# Screening crystals of space group Fmmm by density

The task is to find, among 12 crystals of space group Fmmm, one with a density of 4.03 g/cm³ ± 0.30 g/cm³. Candidates are calculated one by one with PBE in VASP 6.6.1. Known beforehand is the mean atomic mass of every candidate:

```
candidate  mean atomic mass (u)
BiO                      112.49
Sb                       121.76
Si2C                      22.73
Sc2AsSe                   60.95
Al3Ir2                    93.08
Na2Pt3S4                  84.38
AlClF2                    25.11
Be2S                      16.69
RbAs2                     78.44
PrW2I2                   152.48
Si2O                      24.06
Rh                       102.91
```

For crystals of space group Fmmm, earlier results link mean atomic mass and density. A higher mean atomic mass usually comes with a higher density. The next candidate is chosen on this basis. AlClF2 goes first and gives 2.61 g/cm³. The result lies below the target. Next is Sc2AsSe, with a higher mean atomic mass of 60.95 u. It gives 4.14 g/cm³. This crystal is the one sought. No further candidates need checking.